Which strain along the line at right angles to a shortest lattice vector under uniaxial stress gives Ge4P2BrCl (single layer) a minimum direct gap of 1.35 eV, to within 0.01 eV? We find out by calculating with LDA in CP2K 2026.2. We take the crystal structures as relaxed beforehand with PBEsol, and compute everything here on top of them. The runs are limited to 0, +1.5, +3 and +6 %, and nothing in between.

The first run, at 0 %, gives 1.26 eV. Starting at an end of the range, we get a value that is too low. That leaves one direction to search in. +1.5 % comes next and gives 1.35 eV. We are within the tolerance now, so we can stop. In total it takes two runs.